Among 10 crystals with the wurtzite structure, we look for one with a band gap of 0.9 eV, to within 0.1 eV. Candidates are calculated one after another with rVV10 in Quantum ESPRESSO. Before the search, the volume per atom of each candidate is known from previous calculations, as listed below.

```
candidate,volume per atom (Å³)
SiC,10.709
GaAs,23.802
BN,6.059
AlAs,23.917
GaP,20.985
GaN,11.926
CdSe,29.640
WN,12.121
MoN,12.154
GaSb,30.151
```

Among crystals with the wurtzite structure, a larger volume per atom mostly goes with a smaller band gap, as earlier results show. The search uses this to pick candidates. The first candidate is WN, with a band gap of 0.0 eV. Below the target: the next choice is BN, with a smaller volume per atom of 6.059 Å³, giving 5.4 eV. A straight line through the last two points reaches the target at a volume per atom near 11.111 Å³. Closest among the rest is SiC, with 10.709 Å³, giving 2.5 eV. Too high, so we move to a larger volume per atom. For GaN, with 11.926 Å³, the result is 1.5 eV. Outcome of the search: no crystal found. The guiding rule, applied to the data collected, narrows the volume per atom of the wanted crystal to the range from 11.926 Å³ to 12.121 Å³. No candidate left untried has a volume per atom inside it. Closest so far: GaN, at 1.5 eV.